The question here is what strain along [111] under uniaxial stress brings the volume per atom of IrSb3 (Im-3) to 25.843 Å³, within 0.006 Å³. Runs with SevenNet-0 in SevenNet 0.13.0 are used to find it. The data set contains runs for -2.4, -1.6, -0.8 and 0 %, and for no other settings.

The search starts at 0 %, where the result is 25.920 Å³. At this point the value is too high. The search continues on the side given by the fact that stretching a crystal usually gives it more volume, which leads to -0.8 % and a result of 25.882 Å³.

Drawing a straight line through the last two results puts the target near -1.62 %. The closest setting that can be used is -1.6 %, and it gives 25.842 Å³. This is within the tolerance, and the search ends after three runs.